Among 14 crystals that contain oxygen, we looked for a minimum direct gap of 1.534 eV, within 0.100 eV. The minimum direct gap was computed with LDA in VASP for one candidate at a time.

The table below lists the formation energy of each candidate from earlier calculations.

\begin{tabular}{lrr}
\hline
candidate & structure & formation energy (eV/atom) \\
\hline
SrZr2PbO6 & Cmmm & -3.2612 \\
CaCo2O4 & spinel & -1.9399 \\
Li7TaO6 & R3 & -2.5163 \\
WBi2O6 & Aea2 & -2.0598 \\
InPb2PO6 & P4/mmm & -1.6143 \\
WO3 & P4/ncc & -2.4572 \\
La2YScO6 & P4/mmm & -3.5366 \\
HfGeO4 & Pc & -3.0152 \\
MgTiO3 & Pnma & -3.3003 \\
HfSnO4 & Cmmm & -2.9952 \\
ZrTiSn2O6 & P4mm & -2.7063 \\
LaYAl2O6 & R32 & -3.7679 \\
ScAl2BiO6 & I-42m & -3.0062 \\
LaYO3 & R-3c & -3.8137 \\
\hline
\end{tabular}

For crystals that contain oxygen, earlier results show that the minimum direct gap is mostly smaller where the formation energy is higher. The search made use of this.

La2YScO6 was calculated first. It gives 1.741 eV. To lower the result, we chose MgTiO3, whose formation energy is higher (-3.3003 eV/atom). This gives 2.389 eV. The result for MgTiO3 moved away from the target, against the rule of thumb. The formation energy is not all that counts. To lower the result, we chose ScAl2BiO6, whose formation energy is higher (-3.0062 eV/atom). This gives 2.688 eV. For ScAl2BiO6, the value went the wrong way. The formation energy alone does not decide the result. To lower the result, we chose WO3, whose formation energy is higher (-2.4572 eV/atom). This gives 1.036 eV. A linear estimate places the target near a formation energy of -2.6227 eV/atom. The closest remaining candidate is ZrTiSn2O6, with -2.7063 eV/atom, which gives 1.544 eV. This crystal meets the target of 1.534 eV, and the search ends.